Identification among crystals that contain barium of a crystal with a given band gap

From a set of 13 crystals that contain barium, a crystal with a band gap of 7.01 eV (tolerance 0.20 eV) is sought. The calculations are carried out with HSE06@PBE in GPAW, for one candidate at a time. The structural parameters on which these values rest were obtained in an earlier relaxation with PBEsol. The values of the mean atomic mass, known beforehand for all candidates, are given in the table below.

| candidate | mean atomic mass (u) |
|---|---|
| BaSrZrHfO6 (P4/nmm) | 59.07 |
| BaSrW2O8 (I-4) | 60.05 |
| BaZrB2O6 (R-3) | 34.62 |
| BaLiH3 (cubic perovskite) | 29.46 |
| BaSnP2O8 (C2/m) | 37.16 |
| Rb2BaMgP2O8 (P-3m1) | 37.32 |
| BaMg2BiAs (C2/m) | 93.97 |
| Ba3Nb2PbO9 (P6_3/mmc) | 63.27 |
| BaCaF4 (R-3m) | 42.23 |
| BaSr2Cl6 (P-6) | 58.36 |
| Ba2In2HgO6 (R-3m) | 72.81 |
| Ba2BrN (R-3m) | 92.14 |
| BaPO3 (P2_1/c) | 43.26 |

The search is guided by earlier results for crystals that contain barium: in these, a higher mean atomic mass is mostly accompanied by a smaller band gap. The search begins with BaSrZrHfO6, for which the calculated band gap is 5.27 eV. Too low. The search turns to BaPO3, whose mean atomic mass of 43.26 u is lower, and finds 6.63 eV. A straight line through the last two results puts the target at a mean atomic mass of about 38.84 u. Among the remaining candidates, Rb2BaMgP2O8 comes nearest, with 37.32 u, and it gives 7.12 eV. The deviation from the target is within the tolerance, which identifies this crystal as the one sought.